The question is which biaxial strain in the (001) plane brings the density of InCuTe2 (I-42d) to 5.887 g/cm³, within 0.010 g/cm³. It is answered with r2SCAN in VASP 6.6.1. The data set covers -2, -1, 0, +1 and +2 % and no other settings.

The first run, at 0 %, gives 5.938 g/cm³. The last value was too high. It is known that stretching a crystal usually lowers its density. The next run therefore uses +2 %, and the result is 5.847 g/cm³. By a straight line through the last two points, the target lies at about +1.1 %. Nearest setting: +1 %. Result: 5.891 g/cm³. This is within the tolerance. The search ends here.

The following table gives every run in order.

| strain (%) | density (g/cm³) |
|---|---|
| 0 | 5.938 |
| 2 | 5.847 |
| 1 | 5.891 |